**Search over pressure for a chosen band gap of GaAlN2 (P3m1)**

This entry records a search over pressure for GaAlN2 (P3m1). The target is a band gap of 2.817 eV, within 0.010 eV, and each run is a PBE calculation in PySCF 2.15.1. I used structures relaxed with PBEsol as input for these calculations. The available runs cover 0, 2.5, 5 and 7.5 GPa and nothing in between.

I start at 5 GPa and get 2.987 eV.

The result lies above the target. I do not yet know which way to go, so I try 0 GPa, which gives 2.817 eV. This result meets the target within the tolerance, and two runs were enough.